My target is a band gap of 5.340 eV for Ba3MgNb2O9 (P-3m1), with a tolerance of 0.010 eV. I vary the strain along [0001] under uniaxial stress and calculate each setting with PBE0@PBE in GPAW. I did not relax the structures in this step. They come from an earlier relaxation with r2SCAN. I have set up calculations at -3.6, -2.4, -1.2 and 0 % only. Settings between these values are not possible.

My first calculation was at 0 %. The result is 5.387 eV. Since the first value, taken at one end of the available settings, was too high, the remaining candidates all lie on a single side. Next comes −2.4 %, and it gives 5.267 eV. Fitting a line to the last two runs puts the target at about −0.9 %, so I went to −1.2 % as the nearest setting. It gives 5.335 eV. That is close enough to the target of 5.340 eV, and the search ends here.